# Finding the biaxial strain in the (001) plane that gives Na2Re2AsP (P4mm) the density of states near the Fermi level we want

At what biaxial strain in the (001) plane does the density of states near the Fermi level of Na2Re2AsP (P4mm) reach 0.527 states/eV per atom, to within 0.004 states/eV per atom? In this example we answer that question with r2SCAN calculations in VASP 6.6.1. Note for beginners: the structures were not relaxed with the same method. That step was done beforehand with PBE. Each calculation has to use one of the settings listed here: -1.5, 0, +1.5 and +3 %.

A first run at -1.5 % returns 0.443 states/eV per atom. Because the first run was already at an extreme setting and came out too low, only settings in the other direction remain. We therefore move to 0 %, which gives 0.458 states/eV per atom. The last step went the right way but not far enough, so we go further, to +1.5 %. This gives 0.481 states/eV per atom. The direction was right and the step too small, so we try +3 % next. It gives 0.528 states/eV per atom. The result is close enough to the target value of 0.527 states/eV per atom, so no further runs are needed. If we interpolate between runs, the value would be exactly 0.527 states/eV per atom at roughly +2.97 %.

The table below lists every run described above, in the order in which they were carried out.

| strain (%) | DOS within 0.2 eV of the Fermi level (states/eV per atom) |
|---|---|
| -1.5 | 0.443 |
| 0 | 0.458 |
| 1.5 | 0.481 |
| 3 | 0.528 |